Task: find the strain along the line at right angles to a shortest lattice vector under uniaxial stress at which the minimum direct gap of As (single layer) reaches 0.945 eV, within 0.010 eV. Calculations with revTPSS in VASP 6.6.1 answer this. At 0, +1, +2 and +3 % a run is possible, and at no other setting.

At +3 %, the first result is 0.971 eV. Already at an end of the range, the first run gave a value that is too high. That leaves settings on one side only. Next is +1 %, which gives 0.849 eV. With the target bracketed by +1 % and +3 %, +2 % is tried next. Result: 0.944 eV. Close enough to 0.945 eV. The search stops after three runs. Interpolation between the runs puts exactly 0.945 eV at roughly +2.04 %.